**In-plane stress of HfTiIr2Si4 (Pm) as a function of biaxial strain in the (001) plane**

Calculations with PBEsol in the unnamed plane-wave code were used to find the biaxial strain in the (001) plane giving HfTiIr2Si4 (Pm) an in-plane stress of 4.53 GPa, within 0.50 GPa. No runs were possible between or beyond the listed settings, which were -2, -1, +1 and +2 %.

At +1 %, the first run gave 2.49 GPa. The result up to this point was too low, and more stretching needs more tensile stress. The search therefore went on with +2 %, which gave 4.77 GPa. This was close enough to 4.53 GPa, and the search was closed after two runs.